In search of the right thickness of a film with (100) faces: the mean nearest-neighbour distance of Si2CN4 (Aea2)

My question here is simple: what thickness of a film with (100) faces brings the mean nearest-neighbour distance of Si2CN4 (Aea2) to 1.468 Å, give or take 0.001 Å? To find out, I ran MACE-MPA-0 calculations in MACE. Only the following settings could be computed: 5.5, 8.3, 11 and 13.8 Å.

At 8.3 Å, the result is 1.479 Å.

Since the value is too high and one run cannot show the direction, I added a run at 5.5 Å. It gives 1.468 Å. That is close enough to the target of 1.468 Å, so the search ends after two runs.